## Searching crystals of three elements for a target band gap

Among 11 crystals of three elements, we look for one whose band gap equals 0.55 eV to within 0.10 eV. The band gap is calculated with PBEsol in GPAW 26.7.0, one candidate after another. All crystal structures had first been relaxed with PBE, and the calculations were then carried out on those structures. We already know the mean atomic mass of all the candidates, and it is given in the following table.

| candidate | structure | mean atomic mass (u) |
|---|---|---|
| CdPd5As | P4/mmm | 102.78 |
| KNbO3 | Amm2 | 36.00 |
| FePO4 | P3_121 | 25.14 |
| LaB3O6 | C2 | 26.73 |
| GeSn3O8 | Pmm2 | 46.40 |
| TiTaMo6 | P4/mmm | 100.56 |
| TiPt3Si4 | Pm | 93.18 |
| Cd3Cu3P4 | P-42m | 65.18 |
| VInO4 | Cmcm | 38.29 |
| SiSn3O8 | C2 | 42.68 |
| In4AsN3 | Pmm2 | 72.03 |

Among crystals of three elements, a higher mean atomic mass has mostly gone together with a smaller band gap in earlier results. We use this trend to decide which candidate to try next. The first candidate is VInO4, and the calculation gives a band gap of 2.92 eV. This is too high, so a crystal with a higher mean atomic mass is chosen next: In4AsN3, with a mean atomic mass of 72.03 u. It gives 0.00 eV. A straight line through the last two results puts the target at a mean atomic mass of about 65.67 u. Of the crystals left, Cd3Cu3P4 comes nearest, with 65.18 u, and it gives 0.00 eV. To raise the result, a candidate with a lower mean atomic mass is selected: GeSn3O8 (46.40 u), giving 0.48 eV. Since this is within the tolerance of the target, this crystal is the one we were looking for.